### Selection of a crystal with a given band gap from a set of crystals of three elements

Which of 14 crystals of three elements has a band gap of 2.078 eV, to within 0.100 eV, is determined by calculating one candidate after another with MS2 in GPAW. All calculations were performed on structures previously relaxed with LDA. Known values of the mean atomic mass are collected for every candidate in the table below.

```
candidate         mean atomic mass (u)
Ta3Co8Mo (P3m1)                     93
HfGeO4 (Cmmm)                       53
Pd2Pt4Ge3 (Amm2)                   135
GaInN2 (P3m1)                       53
Zn2SeS (R3m)                        60
GaInTe2 (R-3m)                     110
Mg2SeS (R3m)                        40
In3AsP2 (I-4m2)                     80
Tl2BiSb (P-4m2)                    185
PbClF (P4/nmm)                      87
SrClF (P4/nmm)                      47
GaIn3Te4 (I422)                    116
Zn4SeS3 (P-43m)                     55
NbAlRu2 (P4/mmm)                    81
```

Among crystals of three elements, earlier results indicate that the band gap is mostly smaller where the mean atomic mass is higher. This trend was used in selecting candidates.

The calculation for Ta3Co8Mo, chosen as the first candidate, gives 0.000 eV. Since the value is too low, the search moves to a lower mean atomic mass. For SrClF, with 47 u, 6.370 eV is obtained. The straight line through the latest two results reaches the target near a mean atomic mass of 78 u. In3AsP2, whose mean atomic mass of 80 u is the closest of the remaining candidates, is calculated next and gives 0.806 eV. This result is too low, so a crystal with a lower mean atomic mass is taken next: HfGeO4, with a mean atomic mass of 53 u. It gives 2.052 eV. As this value lies within the tolerance of the target, the search among the crystals was concluded with this candidate.